## Finding the pressure that gives AlGaCO (P3m1) its target mean nearest-neighbour distance

Goal: find the pressure at which the mean nearest-neighbour distance of AlGaCO (P3m1) reaches 1.8723 Å, within 0.0030 Å. We run PBEsol calculations in VASP. The only settings we can calculate are 0, 5, 10, 15 and 20 GPa.

We begin with 0 GPa, which yields 1.9148 Å. The current value is too high. Because pressure usually brings the atoms closer together, the search continues with 10 GPa and gets 1.8841 Å. From the last two runs a straight line gives roughly 13.8 GPa. We take 15 GPa as the nearest setting. Result: 1.8713 Å. That lies close enough to 1.8723 Å, and the search ends after three runs.